## Control of the work function of Hf4CN2 (I4/mmm) through the thickness of a film with (100) faces

At what thickness of a film with (100) faces does the work function of Hf4CN2 (I4/mmm) come to 3.180 eV, within 0.004 eV? Calculations with LDA in the unnamed code provide the answer. I could run the calculations only at the following settings: 4.5, 6.7, 8.9 and 11.2 Å.

A first run at 4.5 Å resulted in 3.148 eV. At the extreme setting used first, the result came out too low. This left settings on one side only, and the following run, at 8.9 Å, gave 3.227 eV. The results at 4.5 Å and 8.9 Å enclose the target. A run at 6.7 Å, between them, gave 3.182 eV. This is within the tolerance, so the search ended there after three runs.